# Finding the share of Se replaced by S that gives Zn2TeSe (P3m1) a chosen volume per atom

For Zn2TeSe (P3m1) I look for the share of Se replaced by S at which the volume per atom comes to 24.856 Å³, within 0.100 Å³, using PET-MAD-S 1.6 calculations in UPET. The runs I have available cover 0, 33.3, 66.7 and 100 % and nothing in between.

I begin at 0 %, which gives 25.628 Å³. My first run used a setting at one end of the range, and the value came out too high. That leaves settings on one side only, so I try 66.7 % next, which gives 24.496 Å³. The linear estimate from the last two runs is about 45 %. The nearest setting I can use is 33.3 %, and there I obtain 25.051 Å³. The target 24.856 Å³ lies between the results for 33.3 % and 66.7 %, which are neighbouring settings, but neither is close enough. The nearer of the two is 33.3 %, with 25.051 Å³. A straight line between them would reach the target at about 45 %.